## Locating a desired maximum zone-centre phonon frequency without LO shift among crystals of space group P4_2/mnm that contain oxygen

To find which of 11 crystals of space group P4_2/mnm that contain oxygen has a maximum zone-centre phonon frequency without LO shift of 914 cm⁻¹ within 20 cm⁻¹, I calculated the candidates one by one using VASP 6.6.1 at the PBEsol level.

Earlier calculations provide the following values of the bulk modulus for the candidates.

| candidate | bulk modulus (GPa) |
|---|---|
| MgP2O6 | 242 |
| GeO2 | 231 |
| CdO | 91 |
| MgAs2O6 | 196 |
| HfO2 | 229 |
| MgO | 114 |
| BeO | 204 |
| ZrO2 | 211 |
| ZnO | 132 |
| Ta2ZnO6 | 201 |
| TiO2 | 227 |

Among crystals of space group P4_2/mnm that contain oxygen, a higher bulk modulus has mostly gone with a higher maximum zone-centre phonon frequency without LO shift in earlier results. This guided the choice of candidates. A first calculation for MgP2O6 gave 978 cm⁻¹. This is too high, so I turned to a crystal with a lower bulk modulus: TiO2, whose bulk modulus is 227 GPa. It gave 794 cm⁻¹. I estimated the required bulk modulus at about 237 GPa with a straight line through the last two points. GeO2, at 231 GPa, was the closest match left and gave 817 cm⁻¹. The results and the search rule place the wanted crystal at a bulk modulus between 231 GPa and 242 GPa. Because no untried candidate lies in that range, the search ends here after three runs. Of the crystals computed, MgP2O6 came nearest, at 978 cm⁻¹.